To find out which biaxial strain in the (0001) plane brought the density of VGaC2 (P3m1) to 4.96 g/cm³ (within 0.01 g/cm³), I did a series of calculations in UPET 0.3.1 with PET-OMAD-S. The set of settings open to calculation was -1, 0, +1 and +2 %, and nothing else.

Starting at 0 %, I got 5.05 g/cm³.

The result so far was too high, and stretching a crystal usually lowers its density. That pointed to +2 % as the next setting, which gave 4.95 g/cm³.

That was within the tolerance of the target, so the search stopped there.